**Selection of a crystal with a chosen volume per atom from crystals of space group Cmmm**

Among 12 crystals of space group Cmmm, one is sought whose volume per atom equals 11.9 Å³ to within 0.2 Å³. Candidates are calculated one by one with PBEsol in VASP 6.6.1. Listed below is the mean atomic mass, already available, for each candidate.

| candidate | mean atomic mass (u) |
|---|---|
| Mg3CdH8 | 16 |
| NiIr | 125 |
| ZrNb3O8 | 41 |
| VW | 117 |
| Co2NiSi6 | 38 |
| V2AlB2 | 30 |
| NbRe | 140 |
| PtIrO4 | 75 |
| HfMoS4 | 67 |
| MnCuF4 | 32 |
| InAsO4 | 42 |
| BaNi3O4 | 47 |

Previous results for crystals of space group Cmmm relate the two properties. Those with a higher mean atomic mass mostly have a larger volume per atom, and this directs the choice. Starting with HfMoS4, the result is 20.0 Å³. The value lies above the target. Next comes Mg3CdH8, which has a lower mean atomic mass, namely 16 u, and gives 10.4 Å³. A straight line through the last two results puts the target at a mean atomic mass of about 24 u. Of the remaining candidates, V2AlB2 is nearest, with 30 u. It gives 10.1 Å³. The value for V2AlB2 went against the rule of thumb, away from the target. This shows that the mean atomic mass does not account for everything. The search carries on. Since the value is too low, the search moves to a higher mean atomic mass. BaNi3O4, with 47 u, gives 14.3 Å³. Joining the last two results by a straight line gives a mean atomic mass of about 37 u for the target. Co2NiSi6, whose mean atomic mass is 38 u, is the nearest remaining choice and gives 12.6 Å³. The last two results, taken on a straight line, point to a mean atomic mass near 34 u. The next candidate is therefore MnCuF4, at 32 u, which gives 11.8 Å³. The result matches the target of 11.9 Å³ within the tolerance. This crystal is the one looked for.